**Screening point defects in crystals that contain selenium for a target maximum gap near the Fermi level**

To find which of 14 point defects in crystals that contain selenium has a maximum gap near the Fermi level of 0.90 eV within 0.03 eV, I calculated the maximum gap near the Fermi level for one candidate at a time with PBEsol in Quantum ESPRESSO. Earlier calculations give the following distances to the site's neighbours for the candidates:

```
candidate	crystal structure	defect	mean distance to neighbours (Å)
CdSe	wurtzite	Cl-doped, cell of 36 atoms	2.8046
MgCd4Se4S	Imm2	12.5% As	2.5972
BeCd3SeS3	R3m	As-doped, cell of 32 atoms	2.2425
Zn5SeS4	R3m	25% P	2.3502
Al3CuAs2Se2	P-4m2	Sb-doped, cell of 32 atoms	2.5871
ZnAlAsSe	R3m	Br-doped, cell of 28 atoms	2.7045
Pb5Se2S3	R-3m	20% Ag	2.7161
CdPbSeS	R3m	In-doped, cell of 28 atoms	2.8067
Cd2TeSe	P3m1	Sb-doped, cell of 36 atoms	2.7343
ZnIn2Se4	I-4	Hg-doped, cell of 35 atoms	2.6442
Cd2SeS	P-4m2	12.5% Mn	2.4587
VTl3Se4	I-43m	25% P	2.2960
Cd4Te3Se	R3m	6.25% In	2.7998
Bi2SeO2	I4/mmm	F-doped, cell of 25 atoms	2.4676
```

Among point defects in crystals that contain selenium, a larger distance to the site's neighbours has mostly gone together with a smaller maximum gap near the Fermi level in earlier results, and we can use that to pick candidates. Starting with Cd4Te3Se with 6.25% In, the result is 0.23 eV. We are below the target, so I chose Zn5SeS4 with 25% P, which has a smaller distance to the site's neighbours (2.3502 Å). The calculation gives 0.88 eV. So this crystal is the one, found after two runs.